At which strain along [001] under uniaxial stress does the uniaxial stress of Si4Ge3SnC2 (Cm) come to −4.670 GPa, within 0.400 GPa? We find out with PBEsol in VASP 6.6.1. Our data set gives results at -2, -1, +1 and +2 % only.

We begin with −1 %. This gives −2.235 GPa. Here more stretching needs more tensile stress. Our result is too high, so −2 % is the sensible next step. It yields −4.504 GPa. We are within the tolerance now, and the search stops after two runs.